Tuning the minimum direct gap of SiGe3 (R3m) by adjusting the biaxial strain in the (0001) plane

Calculations with GLLB-SC, run in GPAW, are used to find the biaxial strain in the (0001) plane that brings the minimum direct gap of SiGe3 (R3m) to 0.86 eV, allowing 0.01 eV either way. Each structure had first been relaxed with PBEsol, a separate method from that used for the calculations themselves. Any answer has to come from a short list, since runs are available at -2.25, -1.5, -0.75 and 0 % and nowhere in between.

Starting at 0 %, we obtain 0.71 eV. The search began at an extreme setting, and the result came out too low. That leaves settings on one side only. Trying -0.75 % next gives 0.77 eV. The change was in the right direction, though too small. Pushing on to -2.25 % gives 0.86 eV. That lies within the tolerance, and no further runs are needed.

For reference, all the runs are gathered in the table that follows, in the order they were made.

| strain (%) | minimum direct gap (eV) |
|---|---|
| 0 | 0.71 |
| -0.75 | 0.77 |
| -2.25 | 0.86 |